Question: for which strain along [001] under uniaxial stress is the band gap of SnSeS (P2/m) equal to 1.64 eV, within 0.02 eV? I settle it with calculations at the B3PW91 level in PySCF. The structures used here had already been relaxed with PBE+D3(BJ). For the calculations, I am limited to 0, +1, +2 and +3 %.

I start at 0 %, which gives 1.80 eV. Starting from the extreme setting gave a value that is too high, so I move inward to +2 %. The result is 1.67 eV.

That moved toward the target but fell short. I continue to +3 % and get 1.58 eV. Between the neighbouring settings +2 % and +3 % the result passes the target of 1.64 eV, but neither comes close enough. The nearest is +2 % at 1.67 eV. Interpolating linearly, I estimate the target would be reached at about +2.3 %.